Target: a formation energy of -2.805 eV/atom (within 0.080 eV/atom) among 10 crystals that contain lead. Candidates are calculated one at a time with r2SCAN using VASP.

The following values of volume per atom come from earlier calculations on the candidates.

| candidate | volume per atom (Å³) |
|---|---|
| Mg2SiPbP4 (I-4) | 23.484 |
| TaPbNO2 (P4/mmm) | 13.368 |
| ScVPb2O6 (P4/mmm) | 12.648 |
| CaSn2PbO6 (P4/mmm) | 13.303 |
| HfAl2PbO6 (R32) | 10.398 |
| PbO2 (Pbcn) | 13.774 |
| ZrSn2Pb3O9 (P4/mmm) | 13.875 |
| Pb5Te4S (I4/mmm) | 33.184 |
| Rb2PbClF6 (Fm-3m) | 21.733 |
| CdAg2Pb (F-43m) | 21.690 |

The candidates are crystals that contain lead. Earlier results for crystals that contain lead indicate that a larger volume per atom mostly comes with a higher formation energy, and this guides which candidate is tried.

First candidate: Pb5Te4S, giving -0.519 eV/atom. The next candidate, ZrSn2Pb3O9, has a smaller volume per atom of 13.875 Å³ and gives -1.963 eV/atom. Too high: the search moves to a smaller volume per atom, choosing HfAl2PbO6 (10.398 Å³). The result is -2.843 eV/atom. This crystal is the one that was looked for. No further candidates are checked.